Finding the share of N replaced by B for a target density of states near the Fermi level in TaNb3N4 (Fmm2)

At which share of N replaced by B does the density of states near the Fermi level of TaNb3N4 (Fmm2) come to 0.50 states/eV per atom? The answer is found by calculations with PBEsol in Quantum ESPRESSO 7.5. A deviation of up to 0.02 states/eV per atom is accepted. Only the settings 0, 8.33, 12.5 and 25 % are available for runs.

At 0 %, the first run gives 0.11 states/eV per atom.

An extreme setting was used first. Its result is too low. This leaves the settings on one side only. The workflow selects 12.5 % from them and obtains 0.34 states/eV per atom.

The linear estimate through the two latest points is 21.2 %. Rounded to an available setting, this is 25 %. The calculation there gives 0.51 states/eV per atom.

The target of 0.50 states/eV per atom is reached within the tolerance. The search stops after three runs.